Among 11 point defects in crystals that contain oxygen, we look for one with a substitution energy of 1.314 eV within 0.200 eV, calculating the substitution energy with WC in SIESTA for one candidate at a time. The table below collects the distance to the site's neighbours of every candidate from earlier calculations.

```
candidate  crystal structure                                                                defect  mean distance to neighbours (Å)
SnO2                P4_2/mnm     In-doped, +3% biaxial strain in the (001) plane, cell of 24 atoms                           2.1619
SrTiO3                I4/mcm                                            Ni-doped, cell of 40 atoms                           1.8976
PbO2                P4_2/mnm                                            Br-doped, cell of 24 atoms                           2.7158
LaYNb2O8                  C2                                            Mo-doped, cell of 24 atoms                           1.8853
LuYTa2O8                  P2                                            Ti-doped, cell of 24 atoms                           2.0287
Cu2O                   Pn-3m                                             F-doped, cell of 24 atoms                           1.9782
HfTi3O8                 Cmmm                                            Nb-doped, cell of 24 atoms                           1.9944
K2CaC2O6                R-3m                                            Ba-doped, cell of 44 atoms                           2.7778
ZnCdO2                   R3m                                            Cl-doped, cell of 28 atoms                           2.5235
WMoO6                   P4mm                                            Cr-doped, cell of 32 atoms                           1.7678
MgZnO2                  R-3m  Cl-doped, +2.4% biaxial strain in the (0001) plane, cell of 28 atoms                           2.4160
```

The choice follows a trend from earlier results for point defects in crystals that contain oxygen: where the distance to the site's neighbours is larger, the substitution energy is mostly lower.

The search starts at Br-doped PbO2, whose substitution energy is 0.751 eV.

This is too low, so we turn to a crystal with a smaller distance to the site's neighbours: Cl-doped ZnCdO2, with 2.5235 Å, which gives 1.232 eV.

This crystal meets the target of 1.314 eV, and the search stops.